This section determines, by WC calculations in GPAW, the share of Te replaced by Se that brings the density of states near the Fermi level of TiWTe4 (single layer) to 0.604 states/eV per atom within 0.006 states/eV per atom. Only the settings 0, 25, 50, 75 and 100 % can be computed.

The search begins at 25 %, where the value obtained is 0.634 states/eV per atom.

Too high. With one point the direction is undetermined, so the next run is at 0 %: 0.762 states/eV per atom.

Wrong direction. Next run at 75 %, on the opposite side: 0.588 states/eV per atom.

The results at 25 % and 75 % lie on either side of the target. A run at 50 %, between them, gives 0.602 states/eV per atom.

With this result the target of 0.604 states/eV per atom is reached within the tolerance, and the search stops.